For HfPbSO2 (P4/mmm), the minimum direct gap depends on the pressure. Runs with PBE in GPAW 26.7.0 are used to find where it equals 1.45 eV, within 0.01 eV. Runs are possible at 0, 5, 10 and 15 GPa and at no other setting.

We begin at 0 GPa. The result is 1.53 eV.

The opening run sat at one end of the range of settings. Its value is too high. This leaves only the settings on one side. The search continues with 10 GPa, which yields 1.36 eV.

The last two runs define a straight line. It meets the target at roughly 4.7 GPa, so the next run is at 5 GPa. The value is 1.45 eV.

The result falls within the tolerance around the target. The search is complete after three runs.